This report covers a search among 8 crystals that contain silver for a mean nearest-neighbour distance of 2.498 Å within 0.020 Å. Each candidate is calculated separately with PBEsol in SIESTA 5.4.2.

The mean atomic mass is already known for all candidates and is listed as follows.

| candidate | mean atomic mass (u) |
|---|---|
| Ag3Au3Sn2 (P-6m2) | 144 |
| Ga2CuAgSe4 (I-4) | 78 |
| Mg3Ag5 (C222) | 77 |
| GaAg (CsCl type) | 89 |
| AgHg (CsCl type) | 154 |
| AgS (I4_1/acd) | 70 |
| GaAg3Au3Sb (R3m) | 138 |
| In2CuAgS4 (I-4) | 66 |

Among crystals that contain silver, a higher mean atomic mass has mostly gone with a larger mean nearest-neighbour distance in earlier results, and the search uses this to choose the next candidate. Run 1: Ag3Au3Sn2, 2.937 Å. Since the result is above target, AgS is chosen for its lower mean atomic mass of 70 u. It gives 2.508 Å. That matches the target of 2.498 Å, so this crystal is the one sought. The search is complete after two runs.